I want to find, among 13 crystals that contain silicon, one with a mean nearest-neighbour distance of 2.5284 Å, within 0.0300 Å. I compute the candidates one after another with optB88-vdW in SIESTA 5.4.2.

The mean atomic mass is already known for each candidate:

| candidate | structure | mean atomic mass (u) |
|---|---|---|
| LaSiO | R-3m | 61.0 |
| HfVSi2 | Pmmm | 71.4 |
| Si3Ge4C | P3m1 | 48.3 |
| Mg2SiGeN4 | Pc | 25.7 |
| ZrMoSi4 | Cmme | 49.9 |
| NiPdPtSi6 | Imm2 | 58.7 |
| TiSi3O8 | P2/m | 21.7 |
| Nb3MoSi8 | P2/m | 49.9 |
| ZrVSi2 | Pmmm | 49.6 |
| Ta3Si4Ge2 | C222 | 88.9 |
| Si2Ge3C3 | R3m | 38.8 |
| SiS2 | Cc | 30.7 |
| HfSiO4 | I4_1/amd | 45.1 |

In earlier results for crystals that contain silicon, the ones with a higher mean atomic mass have mostly shown a larger mean nearest-neighbour distance. This guides which candidate I try next.

I start with NiPdPtSi6. Its mean nearest-neighbour distance comes out as 2.4246 Å. Too low. The next candidate has a higher mean atomic mass: LaSiO (61.0 u). The result is 2.4322 Å. Since the result falls short of the target, I choose HfVSi2, with a higher mean atomic mass of 71.4 u. It yields 2.6417 Å. I stopped the search after three runs. The results and the search rule point to a mean atomic mass between 61.0 u and 71.4 u for a crystal with a value near 2.5284 Å, yet no candidate I have not yet computed lies in this interval. Of the crystals computed, LaSiO came closest, with 2.4322 Å.